This search goes through 12 crystals that contain platinum to find one with a heat capacity at 300 K of 23.49 J/(K·mol of atoms), within 0.10 J/(K·mol of atoms). The heat capacity at 300 K is calculated with PET-OMAD-S in UPET 0.3.1, one candidate at a time.

The following table shows the mean atomic mass of each candidate, known in advance.

```
candidate,mean atomic mass (u)
PdPt3As8 (R-3),107.59
PtRh3 (Cu3Au type),125.95
PtRu (P4/mmm),148.07
LiPt2 (cubic Laves),132.37
Li2GaPt (F-43m),69.67
AuPt (P4/mmm),196.03
InPt5P (P4/mmm),160.17
GaPt (P2_13),132.40
Hg2Pt (P4/mmm),198.75
Al3Pt (P-6m2),69.01
CoPtO2 (R-3m),71.50
Co3PtSi4 (R3),60.53
```

Earlier results for crystals that contain platinum show that those with a higher mean atomic mass mostly have a higher heat capacity at 300 K. We can use this to guide the choice.

We begin with AuPt. Its calculated heat capacity at 300 K is 25.01 J/(K·mol of atoms).

That is too high, so next is a crystal with a lower mean atomic mass: InPt5P, at 160.17 u. It gives 24.24 J/(K·mol of atoms).

Using a straight line through the two latest results, the estimate is a mean atomic mass of about 125.24 u. Of the candidates left, PtRh3 (125.95 u) is closest, and its result is 24.00 J/(K·mol of atoms).

The value lies above the target. A crystal with a lower mean atomic mass is therefore next: PdPt3As8, whose mean atomic mass is 107.59 u. It gives 23.52 J/(K·mol of atoms).

Here we have found the crystal we wanted, after four runs.